### Films with (110) faces screened for ionisation energy

Among 12 films with (110) faces, I searched for one with an ionisation energy of 5.535 eV, within 0.030 eV. The calculations used PBE+D3(BJ) in GPAW, one candidate per run. The structures were not relaxed with the method used here. That step was done with PBEsol. Each candidate's band gap is known from earlier calculations, as follows:

| candidate | crystal structure | film | band gap (eV) |
|---|---|---|---|
| GaSb(110) | zinc blende | 8.6 Å | 0.548 |
| ZnBeO2(110) | I-42d | 9.0 Å | 2.779 |
| Ga2AsP(110) | I-42d | 17.7 Å | 0.991 |
| GaCuSe2(110) | I-42d | 7.9 Å | 1.163 |
| KF(110) | rock salt | 20.6 Å | 4.712 |
| ZnSe(110) | – | 12 Å, Se at the surface | 1.787 |
| CsCl(110) | CsCl type | 17.2 Å | 4.496 |
| InP(110) | zinc blende | 12.5 Å | 1.132 |
| AlCuTe2(110) | I-42d | 8.5 Å | 0.863 |
| InCuSe2(110) | I-42d | 12.2 Å | 0.479 |
| NaI(110) | rock salt | 11.3 Å | 3.197 |
| MgSiN2(110) | I-42d | 9.8 Å | 2.665 |

The choice was guided by earlier results for films with (110) faces. In those, a larger band gap mostly came with a higher ionisation energy. The first candidate is AlCuTe2(110). Its ionisation energy comes out as 5.003 eV. Too low, so I picked MgSiN2(110), whose band gap is larger at 2.665 eV. Its result is 5.310 eV. This falls short. NaI(110) has a larger band gap, 3.197 eV, so I tried it next. It gives 5.534 eV. So this is the crystal that meets 5.535 eV.